Goal: a mean nearest-neighbour distance of 2.663 Å for ZrTiPd2Sn2 (P-4m2), within 0.002 Å, by adjusting the pressure. All runs use PBEsol in VASP. Runs are possible at 0, 2, 4 and 6 GPa, and at no settings outside this list.

Starting at 0 GPa, I get 2.687 Å. At this point the result was too high. It is known that pressure usually brings the atoms closer together, so the next run used 2 GPa and gave 2.674 Å. A straight line through the last two runs reaches the target at about 3.7 GPa. The nearest available setting is 4 GPa, which gives 2.662 Å. With that, the target is met and no further runs are needed.

I collect all of the runs in the following table, in the order in which they were made.

\begin{tabular}{lr}
\hline
pressure (GPa) & mean nearest-neighbour distance (Å) \\
\hline
0 & 2.687 \\
2 & 2.674 \\
4 & 2.662 \\
\hline
\end{tabular}